At which strain along [100] under uniaxial stress does the band gap of MgSiN2 (Pna2_1) reach 3.94 eV, within 0.01 eV? We answer this with PBE calculations in VASP. The available settings are -2, -1, 0, +1 and +2 %. Runs at any other setting are not possible.

We begin with 0 % and obtain 3.99 eV. This lies above the target. A second run at -2 % shows the direction. It gives 4.09 eV. Fit a straight line to the last two points. It predicts the target at about +1.0 %. So we try +1 %, which gives 3.94 eV. This meets the target. The search is over after three runs.